Our question is simple to state: what pressure brings the density of Al3Cu2Ru5 (P2/m) to 9.228 g/cm³, to within 0.040 g/cm³? Calculations with PW91 in SIESTA will tell us. Runs are available at 0, 5, 10, 15 and 20 GPa and at no other settings.

To begin, we try 0 GPa. The result is 8.855 g/cm³. The value so far is too low. We know that pressure raises the density, so the next setting to try is 5 GPa. It gives 9.057 g/cm³.

The straight line through our last two points crosses the target near 9.2 GPa. Running at 10 GPa, the closest setting, gives 9.245 g/cm³. This lies within the tolerance, so we are done.

To close this part, the following table gathers all the runs in the order they were carried out.

| pressure (GPa) | density (g/cm³) |
|---|---|
| 0 | 8.855 |
| 5 | 9.057 |
| 10 | 9.245 |